Finding the right biaxial strain in the (0001) plane for a chosen density in Ni3Se2 (R32)

Calculations with PBE, run in GPAW, are used to find the biaxial strain in the (0001) plane that brings the density of Ni3Se2 (R32) to 7.31 g/cm³, allowing 0.01 g/cm³ either way. Any answer has to come from a short list, since runs are available at -1.5, -1, -0.5 and 0 % and nowhere in between.

We begin at -1 %, which yields 7.36 g/cm³. At this point the value is too high. It is well established that stretching a crystal usually lowers its density, so -0.5 % is the sensible next step. It gives 7.31 g/cm³. This falls within the tolerance of the target, and the search ends after two runs.